In this example we search for a value of the biaxial strain in the (11-20) plane. At that value, the band gap of Si (P6_3/mmc) should be 1.652 eV, give or take 0.010 eV. We use PBE0 in Quantum ESPRESSO 7.5 for every run. All structures had been relaxed in advance. That relaxation used PBEsol, a different method. Keep in mind that only a few settings are available. They are 0, +1, +2 and +3 %.

At 0 %, the first calculation yields 1.818 eV. The first run sat at one end of the range of settings, and its result came out too high. That leaves settings on one side only. The next run, at +1 %, gives 1.730 eV. A linear estimate from the last two runs points to about +1.9 %. We cannot use that exact value. The closest setting is +2 %, and it gives 1.646 eV. This value lies within the tolerance. The search ends after three runs.